Search among crystals of space group Pm for a given density

The search covers 13 crystals of space group Pm and looks for a density of 7.649 g/cm³ within 0.090 g/cm³. Each candidate is calculated in turn with rev-vdW-DF2 in VASP. The mean atomic mass of each candidate is already known:

```
candidate	mean atomic mass (u)
Sn4SeS3	81.25
Ti4Te7Se	96.97
GeSn3AsS2Cl	75.41
WSiAs2O8	40.81
SnPb7Se6S2	131.69
Sn4TeSe3	104.92
Zr2Sn2Se3S5	68.09
TaMoS4	67.52
In3SbTe6	123.18
ScB3N4	16.68
AlB5As6	44.21
MgCdSn2O4	54.77
Zr3WTe7Se	119.14
```

Earlier results for crystals of space group Pm indicate that those with a higher mean atomic mass mostly have a higher density, and the search uses this.

MgCdSn2O4 comes first and gives 5.408 g/cm³. Since the value is too low, the next candidate is In3SbTe6, whose mean atomic mass is higher (123.18 u). Result: 6.507 g/cm³. Too low. A candidate with a higher mean atomic mass is next, SnPb7Se6S2 (131.69 u), which gives 7.666 g/cm³. This crystal is the match, found after three runs.